Finding the biaxial strain in the (0001) plane that gives AlInSbN (R3m) a target strain normal to the plane

For AlInSbN (R3m), the biaxial strain in the (0001) plane is varied until the strain normal to the plane reaches 1.988 % within 0.200 %. Each run is a MACE-MPA-0 calculation in MACE. The data set covers -2, -1, +1 and +2 % and no intermediate settings.

Starting at −1 % gives a value of 0.962 %. It is known that a crystal that is stretched in a plane usually gets thinner across it. With the current value too low, the next setting is −2 %, and it gives 1.974 %. With the target of 1.988 % met within the tolerance, the search ends.